For AgBr (rock salt), we look for the share of Ag replaced by Na giving a band gap of 0.858 eV, accepting results within 0.100 eV. The calculations use PBEsol in GPAW. Calculations can be carried out only at 0, 50, 75 and 100 %, so any answer is restricted to these settings.

A first calculation at 100 % returns 4.078 eV. The first run used a setting at the end of the available range, and its result was too high. Only settings on one side therefore remain, and the next to try is 75 %, which gives 1.117 eV. The step was not large enough. Going on to 50 % gives 0.790 eV. With this value inside the tolerance, the workflow finishes.